The question here is at which share of P replaced by Sb the formation energy of Al5AsP4 (I-4) reaches −0.38 eV/atom, within 0.02 eV/atom. Calculations with MACE-MPA-0 in MACE are used to answer it. The available settings are limited to 0, 25, 50, 75 and 100 %, and no runs are possible between or beyond them.

The first run, at 100 %, gives −0.21 eV/atom.
The starting setting sat at the edge of what is available, and the value it produced is too high. That leaves only settings on one side. Running 50 % next gives −0.38 eV/atom.
That is within the accepted range of the target, so the search finishes here.